This section searches for the biaxial strain in the (001) plane that gives Zn2TeS (P-4m2) a phonon-limited hole mobility at 300 K normal to the strained plane of 106.3 cm²/(V s), with a tolerance of 2.0 cm²/(V s). All runs use PBEsol, as implemented in Quantum ESPRESSO 7.5. The mobility also draws on other calculations: HSE06 bands from VASP, and GGA electron–phonon couplings from Quantum ESPRESSO. The available settings are limited to -1.5, 0, +1.5 and +3 %.

We start at +3 %, which gives 71.8 cm²/(V s).

The first run sat at the limit of the available settings and fell short of the target. The next run, with 0 %, gives 106.1 cm²/(V s).

With this result inside the tolerance, the search is complete after two runs.